For Si5Ge (P3m1), the biaxial strain in the (0001) plane giving a strain normal to the plane of -0.7 % (within 0.1 %) is determined by a series of Tersoff runs in LAMMPS. Calculations are available for -2, -1, +1 and +2 % only.

The first calculation, at -2 %, results in 1.1 %. So far the value is too high. -1 % is tried next, since a crystal that is stretched in a plane usually gets thinner across it. It gives 0.5 %. A linear estimate from the last two runs places the target at about +1.0 %, so the nearest available setting, +1 %, is used. It gives -0.5 %. The direction was correct, though the target was not yet reached. At +2 %, further along, -1.0 % is obtained. The results for the neighbouring settings +1 % and +2 % bracket the target of -0.7 %, and no setting in between is available. Neither is within the tolerance. +1 % is closest, with -0.5 %. By linear interpolation the target corresponds to about +1.4 %.

All runs described above are listed below in the order in which they were made.

| strain (%) | normal strain (%) |
|---|---|
| -2 | 1.1 |
| -1 | 0.5 |
| 1 | -0.5 |
| 2 | -1.0 |